**Tuning the lattice parameter b of LiBO2 (P2_1/c) by pressure**

Target: lattice parameter b of 4.369 Å for LiBO2 (P2_1/c), within 0.002 Å. Setting to vary: pressure. Calculations with PBEsol in VASP. The available settings are 0, 2, 4 and 6 GPa. Nothing in between can be run.

Initial setting 6 GPa. Got 4.323 Å. 2 GPa is next, because pressure usually shortens the lattice parameters and the value so far is too low. It gives 4.353 Å.

By a straight line through the last two points, the target lies at about −0.1 GPa. The run at 0 GPa, the closest setting available, gives 4.368 Å. The result is within the tolerance. The search is finished after three runs.

The runs above, listed in order:

```
pressure (GPa),b (Å)
6,4.323
2,4.353
0,4.368
```